# Finding the pressure that gives InCuTeO (Pmm2) a chosen lattice parameter c

The question is at which pressure the lattice parameter c of InCuTeO (Pmm2) reaches 5.312 Å, within 0.004 Å. We answer it with PET-OMAD-S calculations in UPET. The runs can only be carried out at the following settings: 0, 0.5, 1 and 2 GPa.

The first run, at 2 GPa, gives 5.277 Å.

Known from physics: pressure usually shortens the lattice parameters. With the current value too low, the search moves to 1 GPa and obtains 5.313 Å. Since this value is within the tolerance, we stop here, after two runs.